# Screening crystals of space group Cm for a chosen band gap

Out of 12 crystals of space group Cm, we want the one with a band gap of 2.4 eV, within 0.1 eV. Candidates are calculated in turn with r2SCAN, using VASP 6.6.1. The atoms sit where a prior PBEsol relaxation put them.

Listed below is the known mean atomic mass for each of the candidates.

| candidate | mean atomic mass (u) |
|---|---|
| TaNbP2 | 84 |
| MgCd2O3 | 50 |
| Ir2WMoO10 | 59 |
| In4AsP3 | 78 |
| ZnSiO3 | 28 |
| MgSnO3 | 38 |
| Si3PbC4 | 42 |
| Al4GaInN6 | 31 |
| Al5GaP3N3 | 28 |
| CoNiPbS4 | 65 |
| Al3SbAsP | 51 |
| MgZn2CdSeS3 | 55 |

In earlier results for crystals of space group Cm, the band gap was mostly smaller where the mean atomic mass was higher. This tells us which candidate to try next. Starting with Al4GaInN6, we get 2.9 eV. That is too high, so the next pick has a higher mean atomic mass: Si3PbC4, at 42 u. It gives 1.8 eV. Drawing a line through the last two points, the target sits near a mean atomic mass of 36 u. MgSnO3 comes closest with 38 u and gives 2.3 eV. So this crystal is the one we were looking for.